At which pressure would the band gap of Cs3LuBr3Cl3 (R3m) come to 6.533 eV, within 0.010 eV? We answered this with PBE0@PBE runs in GPAW 26.7.0. Before these calculations, the crystal structures were relaxed with PBEsol. The available runs covered 0, 0.5, 1 and 1.5 GPa and no other settings.

A first run at 0 GPa gave 6.343 eV.
Because the first run, at an extreme setting, already gave a value that was too low, the search could only move in one direction. 1 GPa came next and gave 6.474 eV.
A linear estimate from the last two runs put the target near 1.45 GPa, so we ran at 1.5 GPa, the closest setting available. It gave 6.533 eV.
This met the target of 6.533 eV within the tolerance after three runs in total.